The question is which of 8 crystals of two elements has a minimum direct gap of 1.543 eV. A tolerance of 0.300 eV is allowed. Each candidate is calculated one at a time with PBE0@PBE in GPAW. A separate relaxation with PBE gave the crystal structures.

Below, each candidate appears with its known mean atomic mass.

```
candidate  structure  mean atomic mass (u)
BaF2        fluorite                 58.44
Al2S3           P6_1                 30.03
PbS        rock salt                119.63
Hf8O13           R-3                 77.90
GeSe2          I-42d                 76.86
AlF3            R-3c                 20.99
Si5Ge3         P-43m                 44.79
SrS        rock salt                 59.84
```

Among crystals of two elements, a higher mean atomic mass mostly goes with a smaller minimum direct gap. Earlier results show this. We use it to pick the next candidate. The first candidate is Al2S3. Its minimum direct gap comes out as 5.024 eV. The value is too high. We choose SrS, whose mean atomic mass is higher, at 59.84 u. It returns 4.790 eV. This is too high. So a crystal with a higher mean atomic mass comes next. That is Hf8O13, with a mean atomic mass of 77.90 u. It gives 2.076 eV. The result lies above the target. So we move to a higher mean atomic mass. PbS, with 119.63 u, gives 1.501 eV. 1.501 eV is close enough to 1.543 eV. So PbS is the answer, found after four runs.